In this exercise we ask at which biaxial strain in the (001) plane the effective hole mass of NbTl6AsSe8 (P-43m) reaches 0.998 mₑ, within 0.010 mₑ. We answer it with PBE calculations in VASP. Keep in mind that results can be obtained for -3, -2, -1 and 0 % only, so those are the settings we can check.

We start at 0 %. The result is 1.115 mₑ. We began at one end of the range and got a value above the target. The search can only continue in one direction now. Trying -1 % gives 1.001 mₑ. This meets the target of 0.998 mₑ within the tolerance, which took two runs in all.